**Shear strain between [001] and [110] as a control parameter for the maximum zone-centre phonon frequency without LO shift of BaTiO3 (cubic perovskite)**

The shear strain between [001] and [110] at which the maximum zone-centre phonon frequency without LO shift of BaTiO3 (cubic perovskite) equals 480.6 cm⁻¹ within 0.9 cm⁻¹ is sought. Calculations are carried out with PBEsol in VASP. Runs are possible at the following settings only: 0, +1.5, +3 and +4.5 %.

The search is started at +1.5 %, where 473.9 cm⁻¹ is found.

The value obtained so far lies below the target. To determine the direction in which to proceed, a run at +3 % is added, and 480.1 cm⁻¹ is obtained. The target is thereby met within the tolerance, so no further runs are made.